The aim is to find the pressure at which AgCNO (P2_1/m) has an effective electron mass of 1.48 mₑ, to within 0.01 mₑ. The runs use r2SCAN+D3(BJ) in GPAW. The available settings are 0, 1.5, 3 and 4.5 GPa, and no others.

Run one is at 0 GPa and yields 1.62 mₑ. We started at the end of the range, and the result came out too high. That leaves settings on one side only. Next is 3 GPa, which gives 1.52 mₑ.

Drawing a straight line through the last two results gives roughly 4.2 GPa. The nearest setting we can use is 4.5 GPa, and it gives 1.47 mₑ. That matches 1.48 mₑ within the tolerance, so no more runs are needed.